Which of 11 crystals of four elements has a maximum zone-centre phonon frequency without LO shift of 297 cm⁻¹, within 20 cm⁻¹? Calculations with GFN1-xTB in tblite answer this, one candidate at a time.

Earlier calculations provide the bulk modulus for every candidate, as collected below.

\begin{tabular}{lr}
\hline
candidate & bulk modulus (GPa) \\
\hline
Al4Ga4P7N (Cm) & 70 \\
Al2GaInP4 (R3m) & 70 \\
NbWMo2Se8 (Pmm2) & 50 \\
Ga3In3AsP5 (P3m1) & 67 \\
AlB3P2N2 (Cm) & 163 \\
VW2MoS8 (Pmm2) & 53 \\
AlGa6Sb2As5 (Cm) & 57 \\
Al5GaAs5P (Cm) & 66 \\
B5SbAs2P2 (I-4m2) & 153 \\
HfTi5C2N2 (C2) & 193 \\
Al4In3As3P4 (R3m) & 64 \\
\hline
\end{tabular}

The candidates are chosen with a rule drawn from earlier results for crystals of four elements, in which those with a higher bulk modulus have mostly shown a higher maximum zone-centre phonon frequency without LO shift. For the first candidate, Al5GaAs5P, the maximum zone-centre phonon frequency without LO shift is found to be 400 cm⁻¹. Being too high, this points towards a lower bulk modulus. The candidate NbWMo2Se8, with a bulk modulus of 50 GPa, gives 297 cm⁻¹. This meets the target 297 cm⁻¹ within the tolerance, and the search among the crystals concludes after two runs.